## BaZrO3 (cubic perovskite): band gap against strain along [001] under uniaxial stress

We look for the strain along [001] under uniaxial stress at which BaZrO3 (cubic perovskite) has a band gap of 4.91 eV. A deviation of up to 0.01 eV is accepted. Each run is an HSE06@PBE calculation with GPAW. We did not relax the structures again here. They had already been relaxed with r2SCAN. The list of possible settings is fixed: 0, +0.75, +1.5 and +2.25 %. Runs at other settings are not possible.

The search begins at 0 %, with a result of 5.01 eV. The opening run used one end of the settings. Its value is above what we want. Only the settings on one side can help now. With +0.75 %, the result is 4.97 eV.

Right direction, too short a step. A run at +1.5 % gives 4.94 eV. A straight line through the last two points hits the target near +2.25 %. Running at +2.25 %, the closest setting, gives 4.91 eV. This value is close enough to the target of 4.91 eV. The search took four runs.